The aim is to find the share of Se replaced by S at which ThSe3 (P2_1/m) has a density of 5.4 g/cm³, to within 0.1 g/cm³. Calculations use rVV10 in the unnamed code. Calculations can be done at 0, 33.3, 50, 83.3 and 100 % only, which sets the resolution of the answer.

We start at 50 % and obtain 5.9 g/cm³.
This is too high, and one run does not show which way to go. A second run at 0 % gives 6.5 g/cm³.
Wrong direction: the next run goes to 83.3 %, on the opposite side, and yields 5.4 g/cm³.
With this, the target is met and the search is complete.